## Finding the biaxial strain in the (0001) plane at which GeBiSb3Te7 (P3m1) reaches a target mean nearest-neighbour distance

Calculations with rev-vdW-DF2 in VASP were used to determine the biaxial strain in the (0001) plane at which GeBiSb3Te7 (P3m1) attains a mean nearest-neighbour distance of 3.006 Å, within 0.002 Å. Within this study, runs can be made at -3.6, -2.4, -1.2 and 0 % and at no other setting.

Starting from 0 %, we obtain 3.044 Å. At this stage the result was too high. It is known that stretching a crystal usually moves its atoms apart, so -2.4 % was chosen next, giving 3.018 Å. The linear estimate from the last two runs is about -3.5 %. Choosing the nearest setting, -3.6 %, gives 3.006 Å. This lies within the tolerance, and the search for 3.006 Å ended after three runs.

The runs described above are listed below in the order in which they were performed.

| strain (%) | mean nearest-neighbour distance (Å) |
|---|---|
| 0 | 3.044 |
| -2.4 | 3.018 |
| -3.6 | 3.006 |